**On the biaxial strain in the (001) plane needed for a given minimum direct gap in ZnIn2Se4 (I-4)**

For ZnIn2Se4 (I-4), the aim is a minimum direct gap of 0.850 eV, within 0.007 eV, and the biaxial strain in the (001) plane needed for it is sought through calculations with PBEsol in SIESTA 5.4.2. Runs could be performed at -2, -1, 0, +1 and +2 % and at no other settings.

A first calculation at 0 % gives 0.896 eV.
Too high as it stands, the result leaves the direction open, so the next run is placed at -2 %. It gives 0.829 eV.
On a straight line through the two latest results, the target falls at about -1.4 %, and the run at -1 %, the nearest available setting, gives 0.865 eV.
For the neighbouring settings -2 % and -1 %, the results fall on either side of 0.850 eV and both lie outside the tolerance. -1 % is the closer, with 0.865 eV. A straight line between the two results meets the target at about -1.4 %.